At which share of Lu replaced by Y does the density of LuNiSb (half-Heusler) come to 9.790 g/cm³, within 0.100 g/cm³? Runs with r2SCAN in the unnamed code were made to find out. No runs were possible between or beyond the listed settings, which were 0, 25, 50, 75 and 100 %.

The run at 100 % came first and gave 7.052 g/cm³. After the first run at an extreme setting gave a value that was too low, the search was limited to settings on one side. The result for 50 % was 8.383 g/cm³. Still short of the target after a step in the right direction, the search continued to 25 %. It gave 9.076 g/cm³. The step had helped but fell short, and a run further on at 0 % gave 9.789 g/cm³. This was close enough to 9.790 g/cm³, and the search was closed after four runs.